Using VASP with PBEsol, we change the biaxial strain in its plane for CuSnO2 (single layer) until its film height lies within 0.006 Å of 1.469 Å. Calculations are limited to the settings -1.5, -0.75, 0, +0.75 and +1.5 %.

At 0 %, the first result is 1.533 Å. That is too high, and one run does not show which way to go, so a second run follows at -0.75 %: 1.560 Å. A linear estimate based on the last two runs gives about +1.78 %. The closest setting available is +1.5 %, with 1.473 Å. The result is close enough to 1.469 Å, and the search ends here.